## Strain along the line at right angles to a shortest lattice vector under uniaxial stress required for a given mean nearest-neighbour distance of ZrHfS4 (single layer)

The target is a mean nearest-neighbour distance of 2.5362 Å for ZrHfS4 (single layer), to within 0.0004 Å. The setting varied is strain along the line at right angles to a shortest lattice vector under uniaxial stress, and each run uses PET-OMAD-S in UPET 0.3.1. The data cover the settings 0, +1, +2 and +3 % and no others.

A first calculation at 0 % returns 2.5323 Å.

So far the result is too low, and stretching a crystal usually moves its atoms apart. The search therefore moves to +1 %, which gives 2.5360 Å.

That result meets the target of 2.5362 Å within the tolerance, so no further runs are needed.